Which of 10 films that contain zinc has an ionisation energy of 6.2 eV, within 0.1 eV? Calculations in GPAW with LDA answer this, one candidate after another. We already have the band gap of each candidate from earlier calculations. The values are as follows.

| candidate | crystal structure | film | band gap (eV) |
|---|---|---|---|
| ZnCd2SeS2(010) | Cm | 8.0 Å | 1.66 |
| ZnHg4Te5(100) | Imm2 | 9.0 Å | 0.79 |
| ZnHg2Te2Se(010) | – | 13 Å, Se at the surface | 0.41 |
| Zn2Ge2As3P(110) | – | 8 Å, P at the surface | 0.38 |
| MgZn2S3(010) | – | 12 Å, S at the surface | 2.53 |
| MgZn2SeS2(010) | – | 12 Å, Se at the surface | 2.11 |
| MgZnF4(100) | Cmmm | 9.7 Å | 4.25 |
| ZnCd2Te2S(010) | Imm2 | 4.3 Å | 1.19 |
| ZnCdPF(11-20) | P-6m2 | 6.1 Å | 0.95 |
| ZnHg2Te3(010) | – | 13 Å, Te at the surface | 0.62 |

Earlier results for films that contain zinc help here. In them, band gap and ionisation energy mostly increase together. The choice of candidate follows from this. ZnCd2SeS2(010) is the first candidate. It gives an ionisation energy of 6.0 eV. The value is too low. We therefore choose a crystal with a larger band gap. That crystal is MgZn2SeS2(010), with 2.11 eV. It gives 5.8 eV. With MgZn2SeS2(010), the value moved the wrong way. The rule of thumb does not hold here. The band gap alone does not decide the result. We continue. Since the result is too low, the next candidate has a larger band gap. It is MgZn2S3(010), whose band gap is 2.53 eV. The calculation gives 6.2 eV. The value meets the target of 6.2 eV. The search ends with this crystal.